The aim is to find which of 10 crystals that contain yttrium has a Drude plasma energy of 4.847 eV, within 0.100 eV. The Drude plasma energy is calculated for one candidate at a time with r2SCAN in the unnamed code. Earlier calculations provide the volume per atom of each candidate, as listed below.

```
candidate         volume per atom (Å³)
YSb (rock salt)                   29.9
YTiGa (P4/nmm)                    21.7
YInCu2 (Heusler)                  17.9
YGe (Cmcm)                        22.7
YGa2 (P6/mmm)                     20.8
La3YO (Pm-3m)                     28.0
YNi2B2C (I4/mmm)                  10.7
YSi2 (I4/mmm)                     22.0
YMg (CsCl type)                   27.8
Lu2Y2O (P4/mmm)                   23.4
```

Earlier results for crystals that contain yttrium show that those with a larger volume per atom mostly have a lower Drude plasma energy. This was used to guide the choice of the next candidate. We start with YGe, which gives a Drude plasma energy of 3.874 eV. Because this is too low, we move to a smaller volume per atom and calculate YGa2, whose volume per atom is 20.8 Å³. This gives 4.781 eV. The search stopped here, since this crystal gives the required value within the tolerance.